Searching over the biaxial strain in the (0001) plane for a target density in FeCo7 (P-6m2)

Using SevenNet with SevenNet-l3i5, we search for the biaxial strain in the (0001) plane at which the density of FeCo7 (P-6m2) equals 8.86 g/cm³ within 0.02 g/cm³. The set of available settings is limited to -0.8, 0, +0.8 and +1.6 %.

The first calculation is made at +1.6 % and gives 8.76 g/cm³.

The value so far is too low. Since stretching a crystal usually lowers its density, the next setting should be 0 %, which gives 8.99 g/cm³.

A linear estimate from the last two runs puts the target at about +0.90 %. The nearest setting we can use is +0.8 %, giving 8.87 g/cm³.

This is within the tolerance, so the search stops here.